Search among crystals of space group P3m1 for a given maximum zone-centre phonon frequency without LO shift

Among 12 crystals of space group P3m1, one with a maximum zone-centre phonon frequency without LO shift of 289.1 cm⁻¹, within 30.0 cm⁻¹, is to be found. Candidates are calculated one at a time with r2SCAN in VASP. Earlier calculations give the following values of bulk modulus for the candidates.

```
candidate  bulk modulus (GPa)
Mg2HgSeS2               55.65
Cd2SeS                  55.22
Ga3P2N                 103.55
AlB2PN2                217.89
In2AsP                  62.42
Si5Sn                   83.02
Cd2HgSeS2               56.86
AlBN2                  261.13
GaAlAs2                 74.96
AlIn2AsP2               70.78
Mg2SeS                  55.05
Al3AsPN                100.03
```

Earlier results for crystals of space group P3m1 show that those with a higher bulk modulus mostly have a higher maximum zone-centre phonon frequency without LO shift. This was used to guide the choice. Al3AsPN is calculated first. Its maximum zone-centre phonon frequency without LO shift comes out as 693.6 cm⁻¹. Since the last value exceeds the target, a candidate with a lower bulk modulus is chosen. Cd2SeS (55.22 GPa) gives 290.6 cm⁻¹. This crystal is the one sought, and the search ends.